# Finding the pressure that gives AlGa2N3 (P3m1) a chosen lattice parameter c

The aim here is to find the pressure at which the lattice parameter c of AlGa2N3 (P3m1) comes to 15.196 Å, within 0.020 Å. Each step is a PET-OMat-S calculation run in UPET. Calculations are available only at 0, 3, 6 and 12 GPa, so the answer has to be one of these settings.

Starting at 0 GPa, we find 15.506 Å. At present the result is too high. We know that pressure usually shortens the lattice parameters, and this points towards 6 GPa. That setting gives 15.336 Å.

A straight line through the last two runs reaches the target at about 10.9 GPa. The nearest available setting is 12 GPa, which gives 15.186 Å. The result is therefore acceptable and no further runs are needed.